Which strain along [001] under uniaxial stress brings the volume per atom of Fe3Co (Cmmm) to 10.473 Å³, within 0.007 Å³? LDA calculations in VASP 6.6.1 are made at several settings to find out. Runs are available only at -1.5, -0.75, 0, +0.75 and +1.5 %.

At 0 %, the first result is 10.421 Å³. It is known that stretching a crystal usually gives it more volume. The value so far being too low, +1.5 % was chosen next and gave 10.494 Å³. A straight line through the last two runs reaches the target at about +1.07 %. The nearest available setting, +0.75 %, gives 10.457 Å³. Settings +0.75 % and +1.5 % are neighbours, and the target of 10.473 Å³ lies between their results. Neither result falls within the tolerance. The closest is +0.75 %, with 10.457 Å³. A linear interpolation between the two reaches the target at about +1.07 %.